Which of these 12 crystals that contain magnesium has a Young's modulus of 109.7 GPa, within 6.0 GPa? To find out, I calculate the Young's modulus for one candidate at a time with PBE in VASP. Here is the volume per atom of each candidate, as known from earlier calculations:

```
candidate	structure	volume per atom (Å³)
Mg4ZnSe5	I4/m	20.6
Mg3ZnSe4	P-43m	26.1
Mg2ZnCdO4	R3m	10.7
MgSc4ZnN4F4	F-43m	13.3
MgZn3Cd2O6	C222	13.8
Mg2Zn3CdSe3S3	P31m	23.8
Mg2ZnS3	P3m1	22.1
Mg2Zn2SiGeO8	Imm2	10.2
K2MgZnF6	Fm-3m	13.7
Mg2C2S3O3	C2	18.6
MgCdTe2	P3m1	35.4
LuMg	CsCl type	25.8
```

The choice was guided by earlier results for crystals that contain magnesium, where those with a larger volume per atom mostly had a lower Young's modulus. The first calculation, for LuMg, gave 64.6 GPa. Too low, so the search moved to a smaller volume per atom. The next candidate, Mg4ZnSe5 with 20.6 Å³, gave 99.5 GPa. A straight line through the last two results puts the target at a volume per atom of about 19.1 Å³. Of the candidates left, Mg2C2S3O3 comes nearest, at 18.6 Å³, and it gave 24.6 GPa. With Mg2C2S3O3, the result went the wrong way, which shows that the volume per atom doesn't decide everything. I continued the search. Since the result is below the target, I moved to a smaller volume per atom and took Mg2Zn2SiGeO8 (10.2 Å³), which gave 216.4 GPa. A linear estimate from the last two results points to a volume per atom of about 14.9 Å³. I took MgZn3Cd2O6, the nearest of those left with 13.8 Å³, and got 87.0 GPa. The linear estimate from the last two results is a volume per atom of about 13.2 Å³. The remaining candidate nearest to that is MgSc4ZnN4F4, at 13.3 Å³, and it gave 109.2 GPa. Since that is close enough to 109.7 GPa, this crystal is the one the search was meant to find, and the search ends after six runs.